We searched for the biaxial strain in the (0001) plane that brought the minimum direct gap of SiPbC2 (R3m) to 0.67 eV, within 0.01 eV, using PBE calculations in VASP 6.6.1. Calculations were possible only at -3, -2, -1 and 0 %, so the search was restricted to these settings.

Starting at -2 %, the calculation returned 0.54 eV.

Because the value was too low and one run could not tell the direction, the next run was placed at -3 %. It gave 0.42 eV.

The last two runs, joined by a straight line, pointed to about -0.9 %. The next run was therefore made at -1 %, the nearest available setting, and gave 0.62 eV.

Since the last step had not gone far enough, the next run was at 0 %. The result was 0.67 eV.

This was close enough to the target, and we stopped the search at that point.